## Density of BP (zinc blende) as a function of strain along [110] under uniaxial stress

The aim is to find the strain along [110] under uniaxial stress at which the density of BP (zinc blende) equals 3.018 g/cm³ to within 0.005 g/cm³. Calculations were performed with r2SCAN in the unnamed code. Within this data set, the setting takes the values -2, -1, 0, +1 and +2 % only.

Starting at 0 %, the calculation gives 2.973 g/cm³. Because stretching a crystal usually lowers its density and the present value is too low, setting -1 % was taken next. It gave 2.996 g/cm³. A straight line through the last two runs reaches the target at about -2.0 %. The nearest available setting is -2 %, which gives 3.021 g/cm³. This value lies within the tolerance of the target, and the search stops here.